### Ni3PtGe4 (P4/mmm): adjusting pressure to reach a wanted volume per atom

For Ni3PtGe4 (P4/mmm), we look for the pressure that brings the volume per atom to 13.0 Å³, allowing a tolerance of 0.1 Å³. Each run is a calculation with PBEsol in VASP. The calculations are limited to a fixed set of settings, namely 0, 5, 10 and 15 GPa, and no values in between are available.

Starting at 0 GPa, we find 13.4 Å³. The value so far is too high. Since pressure lowers the volume per atom, the next setting should lie on the side this indicates, and so we take 5 GPa, which gives 13.0 Å³. The value at 5 GPa, 13.0 Å³, meets the target of 13.0 Å³, so we stop after two runs.